**Choice of a crystal with a prescribed minimum optical phonon frequency from crystals that contain cadmium**

To find which of 11 crystals that contain cadmium has a minimum optical phonon frequency of 35 cm⁻¹ within 3 cm⁻¹, I calculated the candidates one by one using Quantum ESPRESSO 7.5 at the PBEsol level.

The table below lists the bulk modulus of each candidate, taken from earlier calculations.

| candidate | bulk modulus (GPa) |
|---|---|
| Mg3CdO4 (Pm-3m) | 153 |
| Zn3CdSeS3 (Pm) | 71 |
| ZnCdTeSe (Pmm2) | 52 |
| MgCdS2 (R3m) | 59 |
| Cd2TeSe (P3m1) | 46 |
| ZnCd3TeSe3 (P3m1) | 52 |
| CaCdC2O6 (R-3) | 90 |
| Cd2HgSeS2 (I-4m2) | 58 |
| ZnCd2Te3 (I-4m2) | 45 |
| MgCd2TeS2 (P3m1) | 50 |
| InCd3 (Cu3Au type) | 57 |

Among crystals that contain cadmium, a higher bulk modulus has mostly gone with a higher minimum optical phonon frequency in earlier results. This guided the choice of candidates.

I began with Mg3CdO4, which gave 140 cm⁻¹. To bring the value down, I chose Cd2HgSeS2, whose bulk modulus is lower at 58 GPa. Its result was 32 cm⁻¹. The calculation for Cd2HgSeS2 gave 32 cm⁻¹, which meets the target of 35 cm⁻¹.